What biaxial strain in the (100) plane brings the volume per atom of Ba2TiSnO6 (P4/mmm) to 13.482 Å³, within 0.030 Å³? This was settled by calculations with PBEsol, using ABINIT 10.8.3. The settings at which runs are possible are limited to -1, 0, +1 and +2 %.

A value of 13.310 Å³ was obtained from the first run, at 0 %. So far the value is too low. The next setting, +1 %, was picked on the side indicated by the fact that stretching a crystal usually gives it more volume, and it gave 13.497 Å³. This lies within the tolerance, and the search was stopped after two runs. Exactly 13.482 Å³ would be obtained at about +0.92 %, as estimated by interpolation between the runs.